Among 12 crystals of three elements, we look for one whose minimum direct gap lies within 0.20 eV of 4.51 eV. The calculations use Quantum ESPRESSO at the AM05 level, one candidate at a time. Before these calculations, all structures had been relaxed with PBEsol.

Each candidate's mean atomic mass has already been determined and is shown in the following table.

| candidate | structure | mean atomic mass (u) |
|---|---|---|
| GaAlSb2 | R3m | 85.1 |
| GaInP2 | R3m | 61.6 |
| NaLi5As2 | P3m1 | 25.9 |
| Sc2Ti2O7 | C2/m | 27.1 |
| Al2GaSb3 | Imm2 | 81.5 |
| NaLaO2 | R-3m | 48.5 |
| Mg2TeS | P6_3mc | 52.1 |
| LaScO3 | cubic perovskite | 46.4 |
| PbTiO3 | P4mm | 60.6 |
| Mg3ZnSe4 | R-3m | 56.8 |
| HfSiO4 | P-6m2 | 45.1 |
| YAlO3 | R-3c | 32.8 |

Among crystals of three elements, a higher mean atomic mass has mostly gone with a smaller minimum direct gap in earlier results. The search uses this to decide which candidate to try.

The calculation for PbTiO3, the first candidate, yields a minimum direct gap of 2.23 eV.

The result lies below the target. We therefore move to a lower mean atomic mass and try YAlO3 (32.8 u), which gives 5.11 eV.

Drawing a straight line through the two most recent results points to a mean atomic mass near 38.6 u. We therefore try HfSiO4 (45.1 u) and obtain 4.98 eV.

As the value exceeds the target, a crystal with a higher mean atomic mass is chosen next. This is NaLaO2, at 48.5 u, and the result is 4.42 eV.

The value is close enough to 4.51 eV, so this is the crystal required.